The volume per atom of GaAs (zinc blende) is to be brought to 22.92 Å³, within 0.10 Å³, by choosing the isotropic strain. Each run is an LDA calculation in the unnamed plane-wave code. The available settings are 0, +1.5, +2 and +3 %. Runs cannot be performed anywhere else.

Run 1 at 0 %: 21.98 Å³. At present the value is too low. It is known that a stretched lattice has more volume per atom, so the search moves to +2 %. This gives 23.33 Å³.

Linearly, the target would lie at about +1.39 %. The closest setting available is +1.5 %. It gives 22.99 Å³. This is within the tolerance of the target, so the search ends here.